For Au (fcc), we search for the pressure that gives a mean nearest-neighbour distance of 2.860 Å within 0.003 Å. The runs use EAM in LAMMPS 22 Jul 2025. Calculations are available only at 0, 3, 6 and 12 GPa.

A first run at 0 GPa yields 2.877 Å. So far the value is too high. The next setting is 6 GPa, chosen because pressure usually brings the atoms closer together. It gives 2.847 Å.

A straight line through the last two runs reaches the target at about 3.4 GPa. The nearest available setting is 3 GPa. It gives 2.862 Å. The tolerance is met, and the search ends here.